# Identification of a crystal of prescribed band gap among crystals of three elements

Which of 10 crystals of three elements has a band gap of 2.8 eV, within 0.1 eV? The band gap is calculated with SCAN+rVV10 in VASP, one candidate at a time. Values of the mean nearest-neighbour distance are available for all candidates from earlier calculations. They are set out in the following table.

\begin{tabular}{lrr}
\hline
candidate & structure & mean nearest-neighbour distance (Å) \\
\hline
Ti2TaSi6 & C222 & 2.5500 \\
Pb2SeS & P-4m2 & 2.8634 \\
TaIrGe & half-Heusler & 2.5648 \\
In3AsP2 & P-4m2 & 2.5642 \\
GaAgO2 & I-42d & 1.9736 \\
BiVO4 & I4\_1/amd & 1.8251 \\
NbAl5Ir2 & I4/mmm & 2.5835 \\
TaW5Mo2 & I4/mmm & 2.7356 \\
LaCuO2 & R-3m & 1.9553 \\
HfSi5N8 & I-4 & 1.7497 \\
\hline
\end{tabular}

Earlier results for crystals of three elements show that a larger mean nearest-neighbour distance mostly goes with a smaller band gap. This is used to guide the choice of candidates. The first candidate is TaIrGe, and its band gap comes out as 1.1 eV. The value falls short of the target. Next, GaAgO2 is chosen for its smaller mean nearest-neighbour distance (1.9736 Å), and 0.2 eV is obtained. With GaAgO2, the distance to the target increases, so the mean nearest-neighbour distance cannot be the only relevant quantity. The search is carried on. As the value lies below the target, HfSi5N8 is selected, having a smaller mean nearest-neighbour distance of 1.7497 Å. It gives 3.9 eV. A straight line through the last two results puts the target at a mean nearest-neighbour distance of about 1.8163 Å. Of the candidates left, BiVO4 comes nearest, at 1.8251 Å. It gives 2.8 eV. The crystal looked for is thus identified, its result matching the target of 2.8 eV.